At which biaxial strain in the (001) plane does the volume per atom of TaNb6 (I4/mmm) come to 18.01 Å³, within 0.02 Å³? We settle this by calculations with r2SCAN in VASP 6.6.1. Calculations are available only at the following settings: 0, +0.8, +1.6 and +2.4 %.

The search opens with a run at +1.6 %, which gives 18.24 Å³. The value so far is too high. Since stretching a crystal usually gives it more volume, the next setting to try is 0 %, which gives 18.00 Å³. That is close enough to the target of 18.01 Å³, and the search stops.